## Search among crystals of space group P6_3/mmc for a target minimum direct gap

This report tracks a search among 11 crystals of space group P6_3/mmc for a minimum direct gap of 3.626 eV within 0.100 eV, using r2SCAN in VASP, one candidate per run. Relaxation of the structures was done earlier, with PBE.

The candidates and their known mean atomic masses are listed below.

| candidate | mean atomic mass (u) |
|---|---|
| ScTlS2 | 78.36 |
| Zn2Ga2O5 | 38.91 |
| Cs2Pt | 153.63 |
| LiBiO2 | 61.98 |
| YScO3 | 36.37 |
| GaAgO2 | 52.40 |
| LaAuO2 | 91.97 |
| GaCuO2 | 41.32 |
| C | 12.01 |
| RbLiTe2 | 86.90 |
| CaClF | 31.51 |

Earlier results for crystals of space group P6_3/mmc show that those with a higher mean atomic mass mostly have a smaller minimum direct gap. This guides the choice.

The first candidate is C, with a minimum direct gap of 5.175 eV.

The result is above the target, so the next candidate has a higher mean atomic mass. GaAgO2, at 52.40 u, gives 2.108 eV.

A straight line through the last two results puts the target at a mean atomic mass of about 32.41 u. Of the remaining candidates, CaClF comes nearest (31.51 u) and gives 6.204 eV.

A linear estimate from the last two results places the target near a mean atomic mass of 44.66 u. The closest remaining candidate is GaCuO2, at 41.32 u, which gives 1.881 eV.

A straight line through the last two results meets the target at a mean atomic mass of about 37.36 u, so we calculate YScO3, the nearest remaining at 36.37 u, and get 3.666 eV.

This crystal fits the target within tolerance, so the search stops here.